Ba2ZrPbO6 (P4/mmm): minimum direct gap against biaxial strain in the (001) plane

We seek the biaxial strain in the (001) plane at which Ba2ZrPbO6 (P4/mmm) has a minimum direct gap of 0.841 eV, to within 0.007 eV. The minimum direct gap is calculated with PBEsol using VASP. Consider only -1.2, 0, +1.2 and +2.4 %, since runs at any other setting are not possible here.

Start with 0 %. The result is 0.886 eV. The result exceeds the target. With only one run the direction is unknown, so we calculate at +2.4 % as well and obtain 0.791 eV.

A linear estimate based on the last two runs gives about +1.1 %. At +1.2 %, the nearest available setting, the result is 0.841 eV. This lies within the tolerance, and the search ends.